Question: at which pressure does the lattice parameter c of TaB2 (P6/mmm) reach 3.2717 Å, within 0.0020 Å? We answer this with PBEsol calculations in CP2K. Only the settings 0, 2, 4 and 8 GPa are available for runs.

The first run, at 0 GPa, gives 3.2835 Å.

So far the result is too high. From physics, pressure usually shortens the lattice parameters. The next setting is chosen on the side this points to. 2 GPa gives 3.2754 Å.

The last change helped but did not reach the target. We go further, to 8 GPa, and get 3.2527 Å.

The runs at 2 GPa and 8 GPa lie on either side of the target. A run at 4 GPa, between them, gives 3.2676 Å.

2 GPa and 4 GPa are neighbours among the available settings. Their results bracket the target of 3.2717 Å. Neither result is close enough. The better of the two is 2 GPa, which gives 3.2754 Å. On a straight line between them, the target would sit at about 2.9 GPa.